The aim is to identify which of 10 crystals that contain gallium has a transverse speed of sound of 5.092 km/s, within 0.100 km/s. The transverse speed of sound is calculated for one candidate at a time with PET-MAD-S 1.6+D3(BJ) in UPET.

Earlier calculations provide the mean nearest-neighbour distance for every candidate, as shown below.

```json
[
  {"candidate": "AlGaIn2Sb4 (Pmm2)", "mean nearest-neighbour distance (Å)": 2.70},
  {"candidate": "Ga6Cu2AsP3Te4 (Fmm2)", "mean nearest-neighbour distance (Å)": 2.44},
  {"candidate": "Sc2GaN3 (P-3m1)", "mean nearest-neighbour distance (Å)": 2.18},
  {"candidate": "AlGaIn2Sb4 (I-42m)", "mean nearest-neighbour distance (Å)": 2.70},
  {"candidate": "Sc4AlGaIn2N8 (Cm)", "mean nearest-neighbour distance (Å)": 2.17},
  {"candidate": "AlGa4As5 (I-4)", "mean nearest-neighbour distance (Å)": 2.44},
  {"candidate": "AlGa3In4Sb8 (I-4m2)", "mean nearest-neighbour distance (Å)": 2.70},
  {"candidate": "AlGa4Sb3AsP (Cm)", "mean nearest-neighbour distance (Å)": 2.49},
  {"candidate": "AlGaIn6Sb6P2 (Imm2)", "mean nearest-neighbour distance (Å)": 2.60},
  {"candidate": "GaBPN (P3m1)", "mean nearest-neighbour distance (Å)": 1.77}
]
```

The choice of candidates is guided by earlier results for crystals that contain gallium, in which a larger mean nearest-neighbour distance mostly goes with a lower transverse speed of sound. Sc4AlGaIn2N8 was calculated first and yielded 4.783 km/s. As the last result is too low, GaBPN, with a smaller mean nearest-neighbour distance (1.77 Å), was calculated next and gave 5.029 km/s. The value falls within the tolerance, so the search was stopped at this crystal.